The aim is to find the pressure at which AlBiO3 (Pmm2) has a lattice parameter a of 3.0345 Å (within 0.0050 Å), using MACE-MPA-0 calculations carried out with MACE. Runs are restricted to 0, 3, 6 and 12 GPa.

The search begins at 0 GPa, where the result is 3.0778 Å. Because pressure usually shortens the lattice parameters, a result that is too high points to 3 GPa as the next setting. That run gives 3.0542 Å. Next, 6 GPa is chosen as the available setting nearest to 5.5 GPa, where a straight line through the last two results meets the target. It gives 3.0333 Å. The search stops at 6 GPa, which gives 3.0333 Å and so meets the target.

For reference, the runs discussed above are summarized below in chronological order.

```
pressure (GPa)   a (Å)
0               3.0778
3               3.0542
6               3.0333
```